The aim is to find the biaxial strain in the (0001) plane at which the mean nearest-neighbour distance of Ga8Se5S3 (P3m1) reaches 2.425 Å, within 0.001 Å. Calculations with PBE+D3(BJ) in the unnamed code are used to answer this. Only the settings -1, -0.5, 0, +0.5 and +1 % were available for the runs.

A first calculation at 0 % returns 2.421 Å.

At this point the result is too low. It is known that stretching a crystal usually moves its atoms apart. This points the search toward +0.5 %, where the value is 2.425 Å.

The result lies within the tolerance, and the search is complete after two runs.